Matching a set formation energy: survey of crystals that contain tellurium

The task is to find which of 12 crystals that contain tellurium has a formation energy of −0.71 eV/atom, to within 0.01 eV/atom. The formation energy is calculated for one candidate at a time with SevenNet-l3i5+D3(BJ) in SevenNet. Previous calculations provide the mean nearest-neighbour distance for each candidate, as follows.

```
candidate     structure  mean nearest-neighbour distance (Å)
Sb2Te2Se           C2/m                                 2.93
SnSb2Te2Se2         R3m                                 2.92
GaAuTeSe     I2_12_12_1                                 2.56
HgZnTe2             R3m                                 2.71
WTeS              P-3m1                                 2.53
Bi2Sb4Te8Se          Cm                                 2.99
In6Te2Se3S           Cm                                 2.71
Al4Te2SeS          P3m1                                 2.52
In6TeSe2S3           Cm                                 2.61
Al6TeSe2S3           Cm                                 2.41
In4TeSeS2          P3m1                                 2.65
Cd3HgTe4          P-43m                                 2.83
```

Past results for crystals that contain tellurium suggest that a larger mean nearest-neighbour distance mostly means a higher formation energy, and this is used to guide the search.

Starting with Sb2Te2Se, the formation energy comes out at −0.19 eV/atom.

Being too high, this points towards a smaller mean nearest-neighbour distance. The candidate Al6TeSe2S3, with a mean nearest-neighbour distance of 2.41 Å, gives −0.71 eV/atom.

This is the crystal sought, and the search ends after two runs.